This workflow looks for the pressure that brings the minimum direct gap of Ba2HfTiO6 (P4/mmm) to 2.789 eV, with a tolerance of 0.008 eV. The calculations use MS2 in VASP. The crystal structures used here were relaxed beforehand with PBEsol. Calculations are possible at 0, 3, 6 and 12 GPa. Settings in between these values are not covered.

The search starts at 3 GPa, where the result is 2.833 eV. The value is too high. Since one run alone does not tell which direction lowers it, a second run follows at 0 GPa, giving 2.788 eV. That is close enough to the target of 2.789 eV, and the search stops after two runs.